We look for the biaxial strain in the (010) plane that brings the mean nearest-neighbour distance of WMo (Cmmm) to 2.720 Å, within 0.001 Å, using EAM calculations in LAMMPS 22 Jul 2025. Runs are possible only at the following settings: 0, +1.5, +3 and +4.5 %.

The first run, at 0 %, gives 2.739 Å. The value from the first run, taken at an end of the range, is too high. This leaves the settings on one side only, and +1.5 % comes next, giving 2.730 Å. A straight line through the last two runs reaches the target at about +3.2 %. The nearest available setting is +3 %, which gives 2.721 Å. This matches the target of 2.720 Å within the tolerance, so the search ends after three runs.